Finding the share of Se replaced by Te that gives Hf4Se5S3 (single layer) a chosen mean nearest-neighbour distance

The mean nearest-neighbour distance of Hf4Se5S3 (single layer) is to be brought to 2.650 Å, within 0.004 Å, by choosing the share of Se replaced by Te. SevenNet-l3i5 calculations in SevenNet 0.13.0 are used. The possible settings are 0, 20, 60, 80 and 100 %. Values between them were not calculated.

The first run is made at 0 %. The result is 2.599 Å.

A result that is too low at an extreme setting leaves settings on one side only. The search therefore continued with 20 %. This run gave 2.608 Å.

The direction was right, but the step was too short. A run at 80 % follows. The result is 2.659 Å.

The results at 20 % and 80 % lie on either side of the target. So 60 % is tried next. It gives 2.650 Å.

The value is within the tolerance of the target, so the search stopped.